Which of 11 crystals of space group P3m1 that contain nitrogen has a minimum direct gap of 3.28 eV, within 0.09 eV? We calculate the minimum direct gap candidate by candidate with WC in FLEUR MaX-R8.1. We first relax all structures with r2SCAN and then run the calculations on them.

The following table gives the known mean atomic mass of each candidate:

```
candidate	mean atomic mass (u)
AlIn2N3	49.77
GaAlN2	31.18
CuBiNF	76.38
ScCuNF	35.38
GaAl3N4	25.84
AlCuNF	30.88
TiCdN2	47.07
MgZrN2	35.89
ZrZnN2	46.15
Al3InN4	31.47
TiZnN2	35.32
```

Among crystals of space group P3m1 that contain nitrogen, a higher mean atomic mass has mostly gone together with a smaller minimum direct gap in earlier results, and the search makes use of this.

For MgZrN2, the first candidate, we obtain a minimum direct gap of 2.92 eV. To raise the result, we pick AlCuNF, whose mean atomic mass is lower at 30.88 u. The calculation gives 1.19 eV. The result for AlCuNF moves away from the target, against the rule of thumb. The mean atomic mass is not all that counts. We continue the search. Since the result is too low, we go to a lower mean atomic mass: GaAl3N4, at 25.84 u, gives 3.30 eV. The result lies within the tolerance. We take this crystal as the answer and end the search.